The aim was to find the share of Al replaced by Ga at which the lattice parameter a of AlAgS2 (P3m1) reached 3.50 Å, within 0.01 Å. Each run was a PET-OMAD-S calculation in UPET. The calculations could be set up only at the following settings: 0, 33.3, 66.7 and 100 %.

The starting point was 66.7 %, where the value came out as 3.53 Å. Since the result was too high and a single run did not show the direction, 100 % was tried next. The value there was 3.55 Å. The step had been in the wrong direction. A run at 33.3 %, on the opposite side, gave 3.52 Å. The direction was right, but the target was not yet reached, so 0 % came next and gave 3.50 Å. Since this lay within the tolerance, the search was complete.